**Searching among crystals that contain aluminium for a wanted band gap**

This section searches 13 crystals that contain aluminium for one with a band gap of 1.99 eV. A deviation of 0.10 eV is allowed. Each candidate is calculated separately with revPBE in FLEUR MaX-R8.1. The atomic positions and cells were relaxed with PBEsol beforehand. For all candidates, the mean atomic mass is already available. The following table lists it.

```
candidate           mean atomic mass (u)
Al2BP3 (I-4m2)                      26.3
ZnAlRe2Mo2 (Cm)                    109.4
Y6ScAlN8 (C2/m)                     44.8
Al2RhRu (P4/mmm)                    64.5
Ga3AlN4 (P3m1)                      36.5
LaYAl2O6 (R32)                      37.8
Al2GaSb3 (P3m1)                     81.5
TiAl2Ag (P4/mmm)                    52.4
ScAlB2N4 (P3m1)                     18.7
Y3Al2InN6 (P3m1)                    43.3
Al2Co3Ru3 (P-6m2)                   66.7
Al2Co3Ni3 (P-6m2)                   50.9
AlPt3 (Cu3Au type)                 153.1
```

Among crystals that contain aluminium, a higher mean atomic mass mostly goes with a smaller band gap. This is known from earlier results. It helps us choose the next candidate. The search begins with Al2GaSb3. Its band gap is 0.60 eV. The result falls short of the target. The next crystal needs a lower mean atomic mass. Y3Al2InN6 fits this with 43.3 u. Its result is 1.33 eV. The value lies below the target. A crystal with a lower mean atomic mass is therefore next. This is ScAlB2N4, at 18.7 u. The result is 2.01 eV. The target of 1.99 eV is met within the tolerance. The search over crystals took three runs.